# Which of the crystals that contain bismuth reaches the target shear modulus

We ask which of 12 crystals that contain bismuth has a shear modulus of 17.7 GPa, within 0.3 GPa, and calculate the shear modulus one candidate at a time with rev-vdW-DF2 in CP2K.

Earlier calculations give the mean nearest-neighbour distance of each candidate, as the table lists.

| candidate | structure | mean nearest-neighbour distance (Å) |
|---|---|---|
| Cd2Bi2Se5 | P-3m1 | 2.88 |
| BaLiBi | P-6m2 | 3.14 |
| BiSbSe3 | R3m | 2.91 |
| Ba2Bi2Se5 | P-3m1 | 3.11 |
| Bi2TeS2 | R-3m | 2.90 |
| ScGeBiTe4 | R3m | 2.98 |
| Ag2PbBiI | P3m1 | 2.99 |
| SnBiSbTe4 | R3m | 3.14 |
| CdBi4Te7 | P-3m1 | 3.12 |
| Sr2Bi2Se5 | P-3m1 | 3.02 |
| GeBiSbTe4 | R3m | 3.06 |
| RuBi2 | Pnnm | 2.77 |

Among crystals that contain bismuth, a larger mean nearest-neighbour distance mostly goes with a lower shear modulus, according to earlier results. The search uses this to pick the next candidate.

For GeBiSbTe4, the first candidate, we obtain a shear modulus of 22.7 GPa. Since the value lies above the target, we choose a larger mean nearest-neighbour distance and calculate CdBi4Te7 (3.12 Å), which gives 17.7 GPa. This crystal is the one the search looks for, so it ends here.